Control of mean nearest-neighbour distance in BiPO4 (Cmcm) by thickness of a film with (001) faces

For BiPO4 (Cmcm), the thickness of a film with (001) faces is sought at which the mean nearest-neighbour distance equals 1.6471 Å to within 0.0010 Å. Each run uses r2SCAN in VASP. The available settings are limited to 3.6, 7.2, 10.8 and 14.4 Å.

At 14.4 Å, the first run yields 1.6686 Å.

The value from the first run, at the end of the range, is too high. The search therefore continues on the one remaining side with 10.8 Å, which yields 1.6656 Å.

This step was in the right direction but too short. Continuing to 7.2 Å gives 1.6640 Å.

The target is not yet reached in this direction. At 3.6 Å, further on, the value is 1.6476 Å.

This run is within the tolerance, and the search concludes after four runs.